At which biaxial strain in the (001) plane does the volume per atom of Si5Ge (Cm) come to 22.730 Å³, within 0.060 Å³? Calculations with PET-OMAD-S in UPET answer this. Results are available for -1.2, 0, +1.2 and +2.4 %, and nowhere in between.

A first calculation at 0 % yields 21.933 Å³. So far the result is too low, and stretching a crystal usually gives it more volume. This points to +1.2 % as the next setting. It gives 22.317 Å³. By a linear estimate from the last two runs, the target lies at about +2.5 %. Running at +2.4 %, the nearest available setting, gives 22.704 Å³. With the target of 22.730 Å³ met within the tolerance, the search ends.

Below is a record of each run described so far, listed in the order in which it was carried out.

```
strain (%)  volume per atom (Å³)
0                         21.933
1.2                       22.317
2.4                       22.704
```